**Effective electron mass across crystals that contain gallium and choice of a crystal with the wanted value**

Calculations with r2SCAN (VASP) were run on one candidate after the other to find which of 12 crystals that contain gallium has an effective electron mass of 0.38 mₑ, with a tolerance of 0.03 mₑ.

Earlier calculations provide the minimum direct gap of each candidate, as given in the table below.

```
candidate,minimum direct gap (eV)
AlGa2In3P6 (Pm),1.58
Ga2CdGeAs4 (I-42m),0.42
VGaC2 (P6_3mc),0.91
Sc2Ga3InN6 (P-3m1),2.19
Al3Ga2Sb5 (Imm2),1.22
Sc3GaH12 (R-3m),1.81
AlGaInP3 (P3m1),1.51
ScAlGa6N8 (C2/m),1.50
Al2Ga3N5 (R3m),2.78
Ga2In2AsP3 (Pm),0.65
GaAuS2 (R-3m),1.78
Ga3SbAsP (Imm2),0.66
```

In earlier results for crystals that contain gallium, a larger minimum direct gap usually came with a larger effective electron mass. Candidates were selected with this in mind.

Calculation starts with Ga3SbAsP, which gives 0.06 mₑ.

Below target. Next is ScAlGa6N8, chosen for its larger minimum direct gap (1.50 eV), with the result 0.23 mₑ.

Joining the last two results by a straight line gives an estimated minimum direct gap of about 2.24 eV, and Sc2Ga3InN6, with 2.19 eV, is the closest candidate left. Its result is 0.39 mₑ.

Because this result lies within the tolerance, this crystal is the one sought, identified after three runs.